**Target density of states near the Fermi level of Ni3PtSi4 (R3): determination of the share of Si replaced by Al**

The share of Si replaced by Al is sought at which Ni3PtSi4 (R3) has a density of states near the Fermi level of 0.31 states/eV per atom within 0.01 states/eV per atom. Each run is a PBEsol calculation in FLEUR. All calculations use structures relaxed earlier with PBE. Calculations are available only at 0, 6.25, 12.5 and 25 %.

A first run at 0 % yields 0.41 states/eV per atom.

With the first run at an extreme setting giving too high a value, the search can continue on one side only. It continues with 12.5 %, which gives 0.36 states/eV per atom.

A straight line through the last two runs reaches the target at about 25.0 %. The nearest available setting, 25 %, gives 0.31 states/eV per atom.

The target 0.31 states/eV per atom is met within the tolerance, which ends the search after three runs.